Which of 9 crystals of two elements has a density of 13.321 g/cm³, within 0.300 g/cm³? To find out, I calculated the density with revPBE in Quantum ESPRESSO for one candidate after another.

Here are the candidates with their mean atomic mass, which I had before the search.

```
candidate	structure	mean atomic mass (u)
TiRu	CsCl type	74.47
YBi	rock salt	148.94
V2C	CdI2 type	37.96
IrSi	P2_13	110.15
WP	WC type	107.41
PdPt	P4/mmm	150.75
ZnO	rock salt	40.69
BeS	zinc blende	20.54
VN	rock salt	32.47
```

Earlier results show that, among crystals of two elements, a higher mean atomic mass mostly goes with a higher density. This guided which candidate I tried next. I calculated V2C first. The result was 5.719 g/cm³. The result was below the target, so the next run was WP, with its higher mean atomic mass of 107.41 u. It gave 12.081 g/cm³. From a linear estimate through the last two results, the target lies near a mean atomic mass of 120.95 u. The closest remaining candidate is IrSi, at 110.15 u. It gave 13.432 g/cm³. That matches the target of 13.321 g/cm³ within the tolerance, which makes this crystal the one sought. The search took three runs.